The pressure at which the lattice parameter a of KMg4As2P (P4/mmm) equals 4.266 Å, to within 0.006 Å, is found by calculations in VASP with PBEsol. Runs can be carried out at 0, 1, 2, 3 and 4 GPa and at no other setting.

A first calculation at 0 GPa returns 4.378 Å.
The last result is too high, and pressure usually shortens the lattice parameters. Accordingly, 2 GPa is tried next. It yields 4.315 Å.
Fitting a straight line to the last two runs gives roughly 3.6 GPa. The closest setting is 4 GPa, where the value is 4.265 Å.
The tolerance is met, so no further run is needed.